We look for the biaxial strain in the (001) plane at which the volume per atom of Ca4Al6O13 (I-43m) reaches 14.440 Å³ within 0.020 Å³, and answer this with rigid-ion Morse calculations in LAMMPS. Calculations are possible at -3, -2, -1 and 0 % and at no intermediate or further settings.

The first run, at 0 %, gives 14.611 Å³. The value so far is too high. Since stretching a crystal usually gives it more volume, the next run moves to -2 %, which gives 14.401 Å³. With the target between the values at -2 % and 0 %, we choose -1 % in between and get 14.513 Å³. Since -2 % and -1 % are adjacent settings whose results lie on either side of 14.440 Å³, and neither lies within the tolerance, the search stops here. It reports -2 % as the closest, with 14.401 Å³, and estimates from a straight line that the target corresponds to about -1.7 %.